This section searches 9 crystals of space group Amm2 for one with a minimum direct gap of 2.95 eV within 0.04 eV. Each candidate's minimum direct gap is calculated in turn with TPSS, using VASP 6.6.1. The geometries used here are not relaxed with the same method as the properties. They come from an earlier relaxation with PBEsol. Each candidate's mean atomic mass is known beforehand and is given in the table below.

```
candidate   mean atomic mass (u)
Ca2ZrTiO6                     32
ZrHf2TiO8                     52
Li5PS4Cl2                     22
Ba2SrTi3O9                    43
Sr2ZrTiO6                     41
Ba2ZrTiO6                     51
ZrTiPb2O6                     65
MgZnCd2O4                     47
HfTiPb2O6                     74
```

For crystals of space group Amm2, previous results indicate that the minimum direct gap is mostly smaller where the mean atomic mass is higher, and the search makes use of this.

MgZnCd2O4 is taken first, and its minimum direct gap is 0.47 eV. This is too low, so a crystal with a lower mean atomic mass comes next: Li5PS4Cl2, whose mean atomic mass is 22 u. It gives 2.95 eV. With this the search is complete after two runs: this is the crystal required.